Goal: find which of 9 crystals of space group Imm2 has a bulk modulus of 94 GPa, within 6 GPa. We calculate the bulk modulus one candidate at a time with PET-OMAD-S in UPET. From earlier calculations we already know the mean nearest-neighbour distance for every candidate. Here they are:

| candidate | mean nearest-neighbour distance (Å) |
|---|---|
| Zn3TeSeS | 2.43 |
| Ti2Ta2NbC5 | 2.17 |
| Si9Pb | 2.37 |
| Cu4Au3 | 2.58 |
| MgCd2S3 | 2.47 |
| B3SbAs2 | 2.09 |
| Zr3Hf3N8 | 2.10 |
| Ga3SbAs2 | 2.48 |
| Al3SbAs2 | 2.49 |

The choice is guided by earlier results for crystals of space group Imm2, where a larger mean nearest-neighbour distance mostly came with a lower bulk modulus. The first run is Zn3TeSeS, giving 60 GPa. Too low, so we chose Ti2Ta2NbC5, with a smaller mean nearest-neighbour distance of 2.17 Å. It gives 269 GPa. Going by a linear estimate, the target sits at a mean nearest-neighbour distance of about 2.39 Å. We ran Si9Pb (2.37 Å), the closest left, and got 78 GPa. Search closed after three runs without a hit. Going by the results so far and the rule we used to steer the search, the crystal we want should have a mean nearest-neighbour distance between 2.17 Å and 2.37 Å, but none of the remaining candidates falls in that window. The closest was Si9Pb, at 78 GPa.